Candidates are taken from 13 crystals of three elements and calculated one by one with UPET at the PET-OMat-S level, until one has a mean nearest-neighbour distance within 0.030 Å of 1.851 Å. Known values of mean atomic mass for all candidates:

```
candidate           mean atomic mass (u)
MgTl2C2 (P-3m1)                     91.4
WMoSi4 (C2/m)                       65.4
Na2CO3 (C2/m)                       17.7
Mg3TeSe2 (P3m1)                     59.7
MgZn5Sb4 (P-42m)                    83.8
NiRuGe2 (Heusler)                   76.3
La2Zr2O7 (Fd-3m)                    52.0
Cd2SeS (P-4m2)                      84.0
SiSn2C (P3m1)                       69.4
TiW3Si8 (Immm)                      68.7
CuAgS (Cmcm)                        67.8
YGa5N6 (Cm)                         43.5
LuIn3C3 (P6_3/mmc)                  79.4
```

Among crystals of three elements, a higher mean atomic mass has mostly gone with a larger mean nearest-neighbour distance in earlier results, and the search uses this. SiSn2C is calculated first. Result: 2.336 Å. The result exceeds the target. The next choice, YGa5N6, has a lower mean atomic mass of 43.5 u and gives 1.984 Å. Too high. Next candidate with a lower mean atomic mass: Na2CO3 (17.7 u), result 1.693 Å. No untried candidate has a mean atomic mass in the interval from 17.7 u to 43.5 u, which is where the results so far and the search rule place the wanted crystal. The search therefore ended without finding it. The closest result was 1.984 Å, obtained for YGa5N6.